Question: which of 13 crystals that contain nickel reaches a volume per atom of 15.4 Å³, within 0.4 Å³? Candidates are taken one by one and calculated with PBEsol in the unnamed code.

The mean atomic mass of each candidate is already known and is listed below.

| candidate | mean atomic mass (u) |
|---|---|
| CoNiMoSi6 (Imm2) | 42.45 |
| Co7Ni2 (P-31m) | 58.88 |
| NiPd3 (Cu3Au type) | 94.49 |
| Al8NiAg7 (Pm-3m) | 64.35 |
| GaNiCu (P3m1) | 63.99 |
| Ni2BiBr (P-4m2) | 101.57 |
| CoNiSi4 (C2/m) | 38.33 |
| Ti2NiMo (P4/mmm) | 62.59 |
| ZrNi2Si2 (I4/mmm) | 52.96 |
| FeNi2Pt2 (R-3m) | 112.68 |
| In3Ni (Immm) | 100.79 |
| NiB (Pnma) | 34.75 |
| Co3Ni3Sn4S4 (Cm) | 68.28 |

Earlier results for crystals that contain nickel show that those with a higher mean atomic mass mostly have a larger volume per atom. This guides the choice of the next candidate.

The search begins with ZrNi2Si2, whose volume per atom is 13.4 Å³.

The value falls short, so the next choice is Co3Ni3Sn4S4, with a higher mean atomic mass of 68.28 u. It comes out at 15.3 Å³.

So this crystal meets the target 15.4 Å³, and no further candidates need to be checked.